There are 11 crystals that contain nitrogen to choose from, and the one wanted has a density of 5.174 g/cm³, to within 0.300 g/cm³. Its density is found by calculations with PET-OMAD-S in UPET, done for one candidate after another.

Each candidate's mean atomic mass is known in advance and appears in the table below.

<table>
<tr><th>candidate</th><th>mean atomic mass (u)</th></tr>
<tr><td>Zr3RuN4 (P-6m2)</td><td>53.8</td></tr>
<tr><td>Zn4Si2GeSnN8 (P1)</td><td>38.8</td></tr>
<tr><td>Ge3Sn3N8 (R3)</td><td>49.0</td></tr>
<tr><td>Al3InN4 (P3m1)</td><td>31.5</td></tr>
<tr><td>YAl2Ga3N6 (P3m1)</td><td>36.3</td></tr>
<tr><td>AlGa2N3 (P6_3mc)</td><td>34.7</td></tr>
<tr><td>Hf2AgN3 (R-3m)</td><td>84.5</td></tr>
<tr><td>NaYZnN2 (I4mm)</td><td>41.1</td></tr>
<tr><td>TaN (rock salt)</td><td>97.5</td></tr>
<tr><td>Ta2NbN3 (Imm2)</td><td>82.8</td></tr>
<tr><td>Zr2HfN3 (P-3m1)</td><td>67.2</td></tr>
</table>

Among crystals that contain nitrogen, a higher mean atomic mass has mostly been found together with a higher density in earlier results, so this helped decide which candidate to try next.

For the first candidate, Ta2NbN3, the calculated density is 12.915 g/cm³. The result lies above the target, so AlGa2N3 is tried next, as its mean atomic mass is lower (34.7 u). It gives 5.207 g/cm³. AlGa2N3 reaches the target, with a value of 5.207 g/cm³. In total, two runs were needed.